Using SevenNet-l3i5 in SevenNet 0.13.0, we calculate the formation energy of 15 crystals that contain tin one after the other until one reaches −2.386 eV/atom within 0.100 eV/atom.

The starting point is the volume per atom of each candidate, which earlier calculations supply as follows.

| candidate | structure | volume per atom (Å³) |
|---|---|---|
| RbLaSn2O6 | I-42m | 14.002 |
| MgNi2Sn | Heusler | 14.599 |
| HfTaSnC | P3m1 | 19.539 |
| Ge2SnPb | R3m | 31.176 |
| HfSi2SnO8 | P2 | 11.260 |
| CaSnPb2 | P4/mmm | 29.689 |
| SnPb3Te4 | Pm-3m | 34.842 |
| GeSnPbC | P3m1 | 22.801 |
| KLaSn2O6 | P4/mmm | 13.838 |
| ZrHf2SnO8 | Cmmm | 12.856 |
| Ca2NbSnO6 | P4/mmm | 13.477 |
| SnPb3 | R3m | 42.559 |
| Sn2Te5 | C2/m | 34.837 |
| SrSnO3 | I4/mcm | 13.766 |
| Mg2Zn4CdSnO8 | P1 | 13.623 |

Earlier calculations on crystals that contain tin reveal a trend: the crystals with a larger volume per atom mostly show a higher formation energy as well. The search follows this trend.

For ZrHf2SnO8, our first candidate, the calculation yields −2.987 eV/atom. Since the result falls short of the target, the next candidate has a larger volume per atom. We take MgNi2Sn (14.599 Å³) and find −0.286 eV/atom. Since the result exceeds the target, the next candidate has a smaller volume per atom. We take Ca2NbSnO6 (13.477 Å³) and find −2.346 eV/atom. Here the result agrees with the target of −2.386 eV/atom, which identifies this crystal as the one sought.